We search 13 arsenic-doped crystals that contain phosphorus for one with a substitution energy of −0.8 eV, within 0.1 eV. Each candidate is calculated separately with PBEsol in the unnamed plane-wave code.

Here is the distance to the site's neighbours of each candidate, taken from earlier calculations.

| candidate | crystal structure | defect | mean distance to neighbours (Å) |
|---|---|---|---|
| Ag5PS4Cl2 | Amm2 | As-doped, cell of 36 atoms | 2.2545 |
| AlIn5Sb2P4 | P3m1 | As-doped, cell of 36 atoms | 2.5882 |
| BaZn2P2 | I4/mmm | As-doped, cell of 25 atoms | 2.5360 |
| TaNbMo4P6 | Cm | As-doped, cell of 24 atoms | 2.5277 |
| TaP | I4_1md | As-doped, cell of 36 atoms | 2.5633 |
| Th3YP8 | Pm | As-doped, cell of 24 atoms | 2.9255 |
| CuAg2PSe4 | I-4 | As-doped, cell of 40 atoms | 2.4118 |
| Ta2WMoP4 | Amm2 | As-doped, cell of 24 atoms | 2.5373 |
| MgGeP2 | I-42d | As-doped, cell of 32 atoms | 2.5051 |
| Sc2BiP | P6_3/mmc | As-doped, cell of 32 atoms | 2.8200 |
| Li3P | P6_3/mmc | As-doped, +2% biaxial strain in the (0001) plane, cell of 72 atoms | 2.6859 |
| SrPdP | P6_3/mmc | As-doped, cell of 24 atoms | 2.4597 |
| GaInP2 | Cm | As-doped, cell of 36 atoms | 2.4460 |

Among arsenic-doped crystals that contain phosphorus, distance to the site's neighbours and substitution energy mostly move in opposite directions: a larger distance to the site's neighbours tends to mean a lower substitution energy. This guides our choice.

1. We start with As-doped TaP, which gives 0.9 eV.
2. The value is above the target. We move to a larger distance to the site's neighbours and try As-doped Sc2BiP (2.8200 Å), which gives −0.8 eV.

This crystal is the one we were looking for.